How the biaxial strain in the (001) plane can be chosen to give Li2PbAsN (P4/mmm) a set mean nearest-neighbour distance

The question for Li2PbAsN (P4/mmm) is this: at which biaxial strain in the (001) plane does its mean nearest-neighbour distance come to 2.304 Å, within 0.002 Å? Calculations with PBE in Quantum ESPRESSO 7.5 will tell us. In answering this, we are restricted to the settings at which a run can be made, namely -1, -0.5, 0, +0.5 and +1 %.

Our first run is made at 0 % and returns 2.312 Å.

So far the result is too high. Physics tells us that stretching a crystal usually moves its atoms apart, and following that hint we move to −0.5 %, where the value comes out at 2.304 Å. That falls within the tolerance, so no further runs are needed, and the search is complete after two runs.